Which of 10 crystals of space group P6_3/mmc has a band gap of 2.704 eV, within 0.100 eV? The band gap is calculated with HSE06 in VASP 6.6.1, one candidate at a time. The geometries used here had been relaxed with PBE. Known values of the mean atomic mass for all candidates:

| candidate | mean atomic mass (u) |
|---|---|
| InCuO2 | 52.6 |
| AlAgO2 | 41.7 |
| C | 12.0 |
| AlN | 20.5 |
| Li3Bi | 57.4 |
| BaAgAs | 106.7 |
| SrMnO3 | 38.1 |
| KMnI3 | 94.9 |
| ScTlS2 | 78.4 |
| ScInO3 | 41.6 |

Earlier results for crystals of space group P6_3/mmc show that those with a higher mean atomic mass mostly have a smaller band gap. This guides the choice among the candidates. The calculation for Li3Bi comes first and yields 0.866 eV. To raise the result, a crystal with a lower mean atomic mass is taken: AlN (20.5 u). Its result is 4.556 eV. The last two results, joined by a straight line, call for a mean atomic mass near 39.0 u. Among those left, SrMnO3 (38.1 u) is closest. It gives 2.697 eV. Its result meets the target of 2.704 eV within the tolerance, and the search among the crystals ends.